We ask what pressure brings the entropy at 298 K of W (bcc) to 33.56 J/(K·mol of atoms), allowing a deviation of 0.06 J/(K·mol of atoms). The answer is sought through calculations with PET-OMAD-S in UPET. Runs are possible at no settings other than 0, 2, 4 and 8 GPa, so the question can be answered only to within the spacing of this set.

Starting at 0 GPa, one obtains 33.81 J/(K·mol of atoms). The search began at an end of the available settings, where the result proved too high. With every remaining option on the opposite side, the natural next step was 2 GPa, and it produced 33.52 J/(K·mol of atoms). That is close enough to 33.56 J/(K·mol of atoms), so no further run is needed. Interpolating between the runs, one would reach exactly 33.56 J/(K·mol of atoms) at about 1.72 GPa.